We ask at which pressure the lattice parameter b of NbW (Cmmm) reaches 4.482 Å, within 0.003 Å. We answer this with SCAN calculations in VASP 6.6.1. Calculations are available only at 0, 3, 6, 9 and 12 GPa.

We start at 12 GPa. This gives 4.452 Å. The current result is too low. It is known that pressure usually shortens the lattice parameters. This points to 6 GPa, which yields 4.481 Å. This agrees with the target within the tolerance, and the search ends.